Which of 13 crystals of four elements has a Young's modulus of 79.0 GPa, within 9.0 GPa? The Young's modulus is calculated with PBEsol in VASP 6.6.1 for one candidate at a time.

The mean nearest-neighbour distance of each candidate is known from earlier calculations and is listed below.

```
candidate            mean nearest-neighbour distance (Å)
Li4Mg3ZnAs4 (P-43m)                                2.619
KPb2PCl2 (P-6m2)                                   2.992
GaCu2BS4 (I-42m)                                   2.067
CaY2TeSe3 (Pm)                                     2.856
K4Mg4Sb3P (I4mm)                                   3.006
V4Co4Si3Ge (P-43m)                                 2.322
Sc2AlGaN4 (Pmmm)                                   2.148
InBAsP (Pmn2_1)                                    2.125
NaTl2RhF6 (Fm-3m)                                  2.210
ScInCu2O4 (P2/m)                                   1.902
Ba3ZrHf2O9 (P4/mmm)                                2.247
AlGa2P2N (P3m1)                                    2.157
Ba2ZrPbO6 (Fm-3m)                                  2.267
```

For crystals of four elements, earlier results indicate that the Young's modulus is mostly lower where the mean nearest-neighbour distance is larger. The search uses this as a guide.

1. The search starts with V4Co4Si3Ge, which gives 276.1 GPa.
2. Since the result is too high, the next candidate has a larger mean nearest-neighbour distance. This is K4Mg4Sb3P, at 3.006 Å, and it gives 39.0 GPa.
3. A straight line through the last two results puts the target at a mean nearest-neighbour distance of about 2.891 Å. Of those left, CaY2TeSe3 comes nearest (2.856 Å), and it gives 67.4 GPa.
4. Too low a result calls for a smaller mean nearest-neighbour distance, and Li4Mg3ZnAs4, with 2.619 Å, gives 92.2 GPa.

Taken together, the results so far and the rule guiding the search place the sought crystal at a mean nearest-neighbour distance between 2.619 Å and 2.856 Å. None of the candidates not yet computed falls in that range, so the search closes after four runs without a match. The nearest value came from CaY2TeSe3, at 67.4 GPa.